Which of these 10 crystals that contain zinc has a bulk modulus of 55 GPa, to within 2 GPa? We find out by calculating candidates one after another with SevenNet-0 in SevenNet 0.13.0. Earlier calculations give the following volume per atom for each candidate.

```
candidate  structure  volume per atom (Å³)
CaZn5O6           R3                 13.14
ZnSnTeSe         R3m                 28.47
TiZnO3          R-3c                 10.59
Zn2TeSe       P4/mmm                 21.70
HfZnCu2S4      I-42m                 20.21
Zn6Te5Se        C2/m                 23.24
Zn5Te2S3          C2                 23.71
Zn2Al5          C2/m                 16.21
Zn4Te2SeS       C2/m                 21.06
SrZnSi2O6       C2/c                 12.13
```

The choice is guided by earlier results for crystals that contain zinc, where a larger volume per atom usually came with a lower bulk modulus. The first candidate is Zn4Te2SeS, and its bulk modulus comes out at 71 GPa. That is too high, so we move to a crystal with a larger volume per atom: Zn6Te5Se, at 23.24 Å³. It gives 54 GPa. So this is the one, and the search ends here.